# Finding the biaxial strain in the (0001) plane that gives AlGaO3 (R3c) the minimum direct gap we want

We want the biaxial strain in the (0001) plane at which the minimum direct gap of AlGaO3 (R3c) reaches 5.78 eV, within 0.02 eV, and we find it with HSE06@PBE calculations in GPAW. The geometry comes from another method: we relax each crystal structure with PBE before computing anything else. Here the calculations cover -3, -2, -1 and 0 % and no other settings.

We start at 0 % and get 5.38 eV. Starting at an end of the range, we get a value that is too low. That leaves one direction to search in. -2 % comes next and gives 5.66 eV. A straight line through our last two results says about -2.9 %. We pick -3 %, the setting nearest to it, and get 5.78 eV. Close enough: the result sits within the tolerance, so the search ends here.